The lattice parameter b of LiZr2Hf (Pmm2) depends on the pressure. We look for the pressure that gives 5.045 Å, within 0.006 Å. For this we run CHGNet 0.3.0 calculations in the chgnet package. The runs are limited to 0, 1.5, 3 and 4.5 GPa.

The first run is at 0 GPa. It gives 5.110 Å. So far the result is too high. Since pressure usually shortens the lattice parameters, we move to 3 GPa. The result is 5.042 Å. This result matches 5.045 Å within the tolerance. So the search is complete.